We look for a crystal with a mean nearest-neighbour distance of 2.388 Å, allowing 0.020 Å, among 10 crystals that contain ruthenium. One candidate at a time is calculated with MACE-MPA-0 in MACE 0.3.16. For all candidates the mean atomic mass is known beforehand. The table below gives it.

| candidate | mean atomic mass (u) |
|---|---|
| KLaTiRuO6 (P4mm) | 42.3 |
| CoRuSiGe (P2_1) | 65.2 |
| YRu2P2 (I4/mmm) | 70.6 |
| Sr2TaRuO6 (P4/mmm) | 55.3 |
| SrZrRu2Si2 (P4mm) | 72.9 |
| Al4CoNiRu2 (Cmmm) | 53.5 |
| Al2Ni2CuRu (P-4m2) | 56.0 |
| NbAlRu2 (P4/mmm) | 80.5 |
| RbRu2Ge2 (Fddd) | 86.6 |
| ZrRuP (P-62m) | 74.4 |

To choose among the candidates, we use what earlier results for crystals that contain ruthenium show: a higher mean atomic mass mostly comes with a larger mean nearest-neighbour distance. We begin with Sr2TaRuO6. Its mean nearest-neighbour distance comes out as 2.137 Å. Since the result lies below the target, we turn to a crystal with a higher mean atomic mass. This is SrZrRu2Si2, at 72.9 u, and it gives 2.616 Å. A linear estimate from the last two results places the target near a mean atomic mass of 64.5 u. The closest remaining candidate is CoRuSiGe, at 65.2 u. It gives 2.364 Å. A linear estimate through the last two results gives a mean atomic mass of about 65.9 u. Next is YRu2P2, with 70.6 u, the closest among the remaining candidates. The result is 2.515 Å. No crystal was found. Taken together, the computed values and the search rule indicate that the wanted mean atomic mass lies between 65.2 u and 70.6 u. None of the candidates not yet computed falls there. Of the crystals computed, CoRuSiGe came closest, with 2.364 Å.